Tuning the density of Sr2AlCdBi4 (I-4m2) by biaxial strain in the (001) plane

At which biaxial strain in the (001) plane does the density of Sr2AlCdBi4 (I-4m2) come to 7.75 g/cm³? The answer is found by calculations with PBE in Quantum ESPRESSO 7.5. A deviation of up to 0.01 g/cm³ is accepted. Runs are possible only at the following settings: -4.5, -3, -1.5 and 0 %.

Run one uses -1.5 %. It yields 7.67 g/cm³. The current value is too low. It is known that stretching a crystal usually lowers its density. The search therefore moves to -4.5 %, which gives 7.77 g/cm³. The results at -4.5 % and -1.5 % bracket the target. The next run therefore uses -3 %, which lies between them. It gives 7.74 g/cm³. The result matches the target of 7.75 g/cm³ within the tolerance. No further runs are needed.